Search among sheets that contain nitrogen for a given electron affinity

Which of 12 sheets that contain nitrogen has an electron affinity of 1.585 eV, within 0.080 eV? The electron affinity is calculated for one candidate at a time with rev-vdW-DF2 in Quantum ESPRESSO 7.5. The table below lists the band gap for each candidate, taken from earlier calculations.

```
candidate                   form  band gap (eV)
FeTe2C2N2           single layer          0.966
Ge2IN                   2 layers          0.844
Ge2BrN              single layer          1.098
LiH2NO3             single layer          2.544
InB2N3                  3 layers          2.078
BN         turned 180°, B over N          4.458
SnH4N2F2                2 layers          3.262
B3P2N                   2 layers          0.356
AsN                 single layer          1.862
Ge2NCl                  2 layers          0.957
AlPN2               single layer          1.716
ZrNCl               single layer          1.907
```

The choice is guided by earlier results for sheets that contain nitrogen, in which a larger band gap is mostly accompanied by a smaller electron affinity.

InB2N3 is taken first. Its electron affinity is 3.546 eV. With the result above the target, BN follows, having a band gap of 4.458 eV, which is larger. Its result is 1.566 eV. That result is within the tolerance, and this crystal is therefore the one sought.